The candidates are 13 crystals that contain bismuth. The goal is a formation energy of −2.6094 eV/atom, within 0.1000 eV/atom. Each candidate is calculated separately with r2SCAN in the unnamed code. The table below gives the known volume per atom of each candidate. The values are taken from earlier calculations.

```
candidate   structure  volume per atom (Å³)
GeBiSbSe4       I-4m2                 27.04
BaLiBiTeO6      F-43m                 12.67
LiCdBi         P4/nmm                 23.74
LiHf2BiO6      P4/mmm                 13.54
Ba2Mn2Bi2O   P6_3/mmc                 29.19
Ba2PbBiO6        C2/m                 16.18
KTi2BiO6        Fm-3m                 11.79
Ca6SnBiN2       Fm-3m                 23.28
NaBiS2       I4_1/amd                 23.39
AlGa3Bi3N        Pmm2                 25.15
Rb2KBi          F-43m                 43.30
AlInBi2          Amm2                 28.38
ZrPbBi2O6        Pmm2                 17.54
```

In earlier results for crystals that contain bismuth, the volume per atom and the formation energy mostly rise together. Candidates with a larger volume per atom are therefore expected to have a higher formation energy. This guides the choice.

The search starts with AlInBi2. The result is 0.1091 eV/atom. The value is too high. KTi2BiO6 is calculated next, because its volume per atom of 11.79 Å³ is smaller. The result is −2.5601 eV/atom. The target of −2.6094 eV/atom is met by this crystal. The search stops after two runs.